**Which of the films that contain arsenic has the required ionisation energy**

Target: an ionisation energy of 7.6 eV, within 0.1 eV, among 11 films that contain arsenic. Candidates were calculated one by one with PBEsol in GPAW. For each candidate, the band gap from earlier calculations is as follows:

| candidate | crystal structure | film | band gap (eV) |
|---|---|---|---|
| Al2BAs3(010) | – | 11 Å, As at the surface | 0.57 |
| Zn2AsI(11-20) | P3m1 | 8.3 Å | 1.58 |
| Ga3Sb2As(100) | I-4m2 | 8.5 Å | 0.44 |
| Tl3AsSe3(11-20) | R3m | 9.7 Å | 1.03 |
| ScAlAsP(100) | Pmn2_1 | 6.1 Å | 0.83 |
| Al3In2AsP4(100) | Imm2 | 6.0 Å | 0.48 |
| AlGaInAs3(110) | C222_1 | 11.0 Å | 0.36 |
| Al3Ga2InAs6(010) | Cm | 12.2 Å | 0.88 |
| YAsO4(110) | I4_1/amd | 5.0 Å | 3.57 |
| Zn6As3BrCl2(10-10) | P31m | 6.2 Å | 1.44 |
| Ga5AsP4(010) | Cm | 7.8 Å | 1.14 |

Going by earlier results for films that contain arsenic, candidates with a larger band gap should mostly have a higher ionisation energy, so the choice is made on that basis. First up is ScAlAsP(100): its ionisation energy comes out at 4.8 eV. The value is too low, so the next candidate, YAsO4(110), has a larger band gap (3.57 eV). It yields 7.6 eV. This meets the target of 7.6 eV, so it is the crystal in question.